We look for the biaxial strain in the (001) plane that brings the strain normal to the plane of GaP (zinc blende) to 1.008 %, within 0.200 %, calculating each setting with AM05 in VASP. The settings available for the runs are -2.4, -1.2, +1.2 and +2.4 %, and no others.

Run one is at +2.4 %. It gives -2.087 %.
Our value is too low, and a crystal that is stretched in a plane usually gets thinner across it. The search therefore moves to -1.2 %, where we get 1.020 %.
The result matches the target within the tolerance, so we stop here.